Goal: a band gap of 4.095 eV for LiNbO3 (R-3), within 0.005 eV, set by thickness of a film with (0001) faces. All runs are PBEsol calculations in Quantum ESPRESSO 7.5. Runs are possible only at 4.7, 9.5, 14.2 and 18.9 Å.

The search begins at 9.5 Å, with a result of 4.053 eV. The first value was too low. A run at 4.7 Å, made to find the direction, gives 4.097 eV. The result lies within the tolerance, and no further runs are needed.